The aim was a minimum optical phonon frequency of 31.5 cm⁻¹ for InCuO2 (P6_3/mmc), within 0.6 cm⁻¹, by varying the strain along [0001] under uniaxial stress. Calculations used PET-OMAD-S in UPET. Only 0, +1, +2 and +3 % are available as settings for the runs.

The first run, at +3 %, gives 38.8 cm⁻¹.

Since the first run used an extreme setting and came out too high, the search could only continue in one direction. +2 % was next and gave 35.5 cm⁻¹.

A straight line through the last two runs reaches the target at about +0.8 %. The nearest available setting is +1 %, which gives 31.8 cm⁻¹.

The target was 31.5 cm⁻¹, and this result is within the tolerance. The search ended after three runs.